Using PBEsol in the unnamed code, we look for the biaxial strain in the (001) plane at which the volume per atom of ZrTi3Si3Ge (Pm) equals 15.052 Å³ to within 0.030 Å³. We can run the calculation at -4.5, -3, -1.5 and 0 %, and at no other setting.

A first run at -1.5 % yields 15.270 Å³. The result so far is too high, and stretching a crystal usually gives it more volume. On that basis the search continues with -3 %, which returns 15.038 Å³. With 15.038 Å³ at -3 %, the target is met after two runs.